For AuHO (Aem2), the question is which biaxial strain in the (100) plane yields a volume per atom of 12.30 Å³ within 0.02 Å³. Calculations with PBE+D3(BJ), carried out in GPAW, provide the answer. No settings other than -2.4, -1.6, -0.8 and 0 % were considered in the runs.

A first calculation at 0 % gives a value of 12.65 Å³. The current value is too high, and the physics offers a clear guide here: stretching a crystal usually gives it more volume. Following this, the search turns to -1.6 %, where the value is 12.42 Å³. A straight line through the last two runs reaches the target at about -2.43 %. The nearest available setting is -2.4 %, which gives 12.30 Å³. This meets the target of 12.30 Å³ within the tolerance, which concludes the search after three runs.